Using SIESTA at the LDA level, we search for the pressure at which the lattice parameter b of Hf2TiRuN4 (Pmmm) equals 4.361 Å within 0.002 Å. The available runs are restricted to settings of 0, 2, 4 and 6 GPa.

An initial calculation at 0 GPa yields 4.381 Å. The current value is too high. As pressure usually shortens the lattice parameters, the appropriate next setting is 4 GPa, for which the calculation returned 4.360 Å. At 4 GPa, the result of 4.360 Å satisfies the target of 4.361 Å, concluding the search after two runs.